The runs below search for the biaxial strain in the (010) plane that gives Sc4AlN5 (C2/m) an in-plane stress of -4.9 GPa, allowing 0.9 GPa either way. They were done with PBE in VASP 6.6.1. Within this data set, results can only be looked up at -2, -1, +1 and +2 %.

The first setting tried is +1 %, and the result is 4.5 GPa. At this point the value is too high. The search continues on the side given by the fact that more stretching needs more tensile stress, which leads to -2 % and a result of -9.9 GPa. Following a straight line through the two most recent runs, the target would be met at roughly -1.0 %. At -1 %, the nearest setting, the result is -4.8 GPa. That lies close enough to the target of -4.9 GPa, so no further runs are needed.